### Which pressure gives SnSeS (P3m1) the minimum direct gap I wanted

The question is at which pressure the minimum direct gap of SnSeS (P3m1) reaches 1.553 eV, within 0.006 eV. I answered it with r2SCAN+D3(BJ) calculations in GPAW. Before these calculations, the geometries had already been relaxed with PBE+D3(BJ). Runs are only possible at 0, 0.5, 1 and 1.5 GPa, so I'll stick to those.

At 0 GPa the first calculation gives 1.636 eV. With the first run placed at one end of the range of settings and its result too high, all remaining candidates lie on a single side. Among them, 1 GPa comes next, and it gives 1.549 eV. That meets the target within the tolerance, after two runs.